The question here is at which share of Si replaced by Sn the mean nearest-neighbour distance of Si3N4 (P6_3/m) reaches 1.91 Å, within 0.03 Å. Calculations with PBEsol+D3(BJ) in SIESTA 5.4.2 are used to answer it. Calculations can be run only at the following settings: 0, 16.7, 50, 83.3 and 100 %.

At 83.3 %, the first calculation gives 1.96 Å. That is above the target, but one point does not tell which way to go. A run at 16.7 % gives 1.76 Å. Because the target lies between the values found at 16.7 % and 83.3 %, the setting 50 % in between is tried. It gives 1.83 Å. Since 50 % and 83.3 % are adjacent settings and their results enclose 1.91 Å without meeting the tolerance, no setting satisfies the search. The nearest result, 1.96 Å, belongs to 83.3 %. Linear interpolation between the two results suggests about 70 % for 1.91 Å.